Which of 13 crystals that contain gallium has an effective hole mass of 2.09 mₑ, within 0.06 mₑ? Candidates are calculated one at a time with LDA in GPAW. Before these calculations, each structure was relaxed with r2SCAN.

Each candidate's band gap, as obtained in earlier calculations, is given here.

```
candidate     structure  band gap (eV)
GaInTeSe           Ima2           0.37
Ga6In2SbAsP6         P1           0.51
Ga2CdSe4            I-4           1.27
Al2Ga4As3P3          Pm           1.09
AlGaInP3             Cm           1.42
Ga3Ru          P4_2/mnm           0.35
Sc3Ga2InN6           C2           1.50
GaBiO3           I4/mcm           1.26
Ga3AlN4            P3m1           2.43
YGaO3               R3c           3.78
Al5GaAs5P            Cm           1.30
GaBP2               R3m           0.40
Sc2GaInS6            R3           1.51
```

In earlier results on crystals that contain gallium, band gaps and effective hole masses mostly rise together, a larger band gap going with a larger effective hole mass. The search relies on this.

1. Run 1: Ga3AlN4, giving 0.64 mₑ.
2. This is too low, so the next candidate has a larger band gap: YGaO3, with 3.78 eV. It gives 2.09 mₑ.

The search stops here, since this crystal matches 2.09 mₑ.